Screening crystals of four elements for formation energy

To find which of 11 crystals of four elements has a formation energy of -0.521 eV/atom within 0.080 eV/atom, candidates are calculated singly with PBE in VASP.

The table lists the mean nearest-neighbour distance of each candidate from earlier calculations.

```json
[
  {"candidate": "In3Cu2Au2Sn (Pmm2)", "mean nearest-neighbour distance (Å)": 2.747},
  {"candidate": "Al2CuIrRu2 (P4/mmm)", "mean nearest-neighbour distance (Å)": 2.587},
  {"candidate": "ZnSn3Te3Se (R3m)", "mean nearest-neighbour distance (Å)": 2.835},
  {"candidate": "RbMg2AsS (I-4m2)", "mean nearest-neighbour distance (Å)": 2.607},
  {"candidate": "ZrTiCo2O6 (R3)", "mean nearest-neighbour distance (Å)": 1.985},
  {"candidate": "ZnCdTeSe (Pmm2)", "mean nearest-neighbour distance (Å)": 2.612},
  {"candidate": "Y2Sc2GaN5 (I4/mmm)", "mean nearest-neighbour distance (Å)": 2.179},
  {"candidate": "Al4Ga4P7N (Cm)", "mean nearest-neighbour distance (Å)": 2.271},
  {"candidate": "Sr2ScVO6 (P4/mmm)", "mean nearest-neighbour distance (Å)": 2.098},
  {"candidate": "Ge2BiSb3S8 (C222)", "mean nearest-neighbour distance (Å)": 2.736},
  {"candidate": "Mg2Zn2AgAu (P-6m2)", "mean nearest-neighbour distance (Å)": 2.731}
]
```

Among crystals of four elements, a larger mean nearest-neighbour distance has mostly gone with a higher formation energy in earlier results. The search uses this to pick the next candidate.

The first candidate is Mg2Zn2AgAu, with a formation energy of -0.272 eV/atom.

The result exceeds the target. ZnCdTeSe, whose mean nearest-neighbour distance is smaller at 2.612 Å, follows and gives -0.533 eV/atom.

This is the crystal sought. The search took two runs.